We look for the pressure at which Y2TaN3O (Immm) has a volume per atom of 13.177 Å³, within 0.040 Å³. The runs use vdW-DF3-opt1 in Quantum ESPRESSO 7.5. Runs can be carried out at 0, 5, 10 and 15 GPa and at no other setting.

A first calculation at 0 GPa returns 13.474 Å³. With the value too high, the next setting is chosen on the side indicated by physics: pressure lowers the volume per atom. This gives 5 GPa, with the result 13.158 Å³. This meets the target 13.177 Å³ within the tolerance. The search ends, having taken two runs. By interpolation between the runs, 13.177 Å³ lies at about 4.70 GPa.